Among 11 crystals of space group P4/mmm, the one sought has a mean nearest-neighbour distance of 3.05 Å, allowing 0.04 Å. Its mean nearest-neighbour distance is obtained candidate by candidate with PBE in the unnamed plane-wave code.

The mean atomic mass of each candidate is already known:

```
candidate   mean atomic mass (u)
Ti2SiPbO6                   42.7
Sr6TeCN2                    69.3
CoNi6Pd                     64.7
Hf2CN                       95.7
Cs2ZrBr2F4                  65.9
CaLa2CdAg4                 107.7
Y2Ga8Co                     72.2
SrGe2PbO6                   53.6
Sr2HfSnO6                   56.8
GaInTe2                    109.9
Al2SnPbO6                   47.6
```

For crystals of space group P4/mmm, earlier results show that the mean nearest-neighbour distance is mostly larger where the mean atomic mass is higher. This rule guides which candidate comes next.

A first calculation, for SrGe2PbO6, yields 2.09 Å.

Since the result falls short of the target, GaInTe2 follows, its mean atomic mass being higher at 109.9 u. The result is 3.05 Å.

This crystal matches the target of 3.05 Å and is the one that was looked for. The search ends after two runs.